Which of 14 crystals that contain aluminium has an elastic constant C13 of 77 GPa, within 6 GPa? To find out, we calculate the elastic constant C13 with SevenNet-l3i5 in SevenNet, one candidate at a time.

The table below collects the volume per atom of each candidate, taken from earlier calculations.

| candidate | structure | volume per atom (Å³) |
|---|---|---|
| AlGaO3 | R-3 | 9.388 |
| AlB6Sb7 | R3 | 19.974 |
| Al5GaN6 | R3 | 10.800 |
| AlGa2In2P5 | R3m | 22.938 |
| AlGaFePd | P4mm | 13.192 |
| AlGa3Ag4O8 | R-3m | 12.248 |
| AlInCu2Te4 | I-4 | 29.550 |
| Al2SbP | R3m | 25.240 |
| Zn2Al2O5 | P6_3/mmc | 10.571 |
| Al4AsP3 | P-4m2 | 21.396 |
| Al3NiPtRh | P4mm | 13.540 |
| Sc2AlBiO6 | P-6m2 | 13.127 |
| Al3Cu3Pt2 | P-6m2 | 15.063 |
| Lu3AlO6 | R-3 | 12.478 |

Past results for crystals that contain aluminium point the way, since a larger volume per atom in these crystals has mostly come with a lower elastic constant C13. First up is Zn2Al2O5, and its elastic constant C13 is 102 GPa. That is too high, so the next pick has a larger volume per atom: Al3NiPtRh, at 13.540 Å³. It gives 176 GPa. The result for Al3NiPtRh moved away from the target, against the rule of thumb, so the volume per atom is not all that counts. The search goes on. Because the last result is too high, we move to Al2SbP, whose volume per atom of 25.240 Å³ is larger. The calculation yields 39 GPa. A linear estimate from the last two results points to a volume per atom near 21.995 Å³. Of those still untested, Al4AsP3 is closest at 21.396 Å³, and it comes out at 66 GPa. The last two results, joined by a straight line, reach the target at a volume per atom of about 19.830 Å³. Among the remaining crystals, AlB6Sb7 is nearest with 19.974 Å³, giving 38 GPa. With AlB6Sb7, the value moved away from the target rather than toward it. The volume per atom is a guide, not the whole answer, so we carry on. Since the value falls short, we look for a smaller volume per atom and choose Al3Cu3Pt2, with 15.063 Å³. Its result is 79 GPa. So this is the crystal we set out to find, and it took six runs to get there.